Among 12 crystals that contain niobium, one with a Young's modulus of 207.50 GPa (tolerance 9.00 GPa) is wanted. Candidates are calculated singly with PET-OMat-S in UPET.

The formation energy of each candidate is known from earlier calculations:

| candidate | structure | formation energy (eV/atom) |
|---|---|---|
| TaNbMo2P4 | Imm2 | -0.793 |
| TiNb7N8 | P2/m | -1.033 |
| Hf4NbCrN6 | P-3m1 | -1.448 |
| Hf2NbCN2 | P-3m1 | -1.295 |
| NbZnNi2 | P4/mmm | -0.218 |
| NbAlCuRh | P4mm | -0.439 |
| Nb3V2N5 | R-3m | -0.946 |
| TiNb3C2N2 | R3m | -0.918 |
| Nb3Mn3Al2 | R3m | -0.133 |
| Zr2Hf2NbVN6 | P3m1 | -1.529 |
| NbMo2CN2 | P-6m2 | -0.637 |
| ScNbNi2 | Pm | -0.290 |

For crystals that contain niobium, earlier results link a higher formation energy to a lower Young's modulus in most cases. This trend guides which candidate is tried next.

First, ScNbNi2 is calculated, giving a Young's modulus of 101.80 GPa. Too low. The next candidate, TaNbMo2P4, has a lower formation energy of -0.793 eV/atom and gives 314.81 GPa. Joining the last two results by a straight line gives a formation energy of about -0.540 eV/atom. NbMo2CN2, with -0.637 eV/atom, is nearest among those left and yields 528.97 GPa. This runs against the rule of thumb. The result for NbMo2CN2 lies further from the target, so the formation energy does not tell the whole story. Since the value is too high, we choose NbAlCuRh, whose formation energy is higher at -0.439 eV/atom. The result is 206.49 GPa. It is the crystal that was looked for, found after four runs.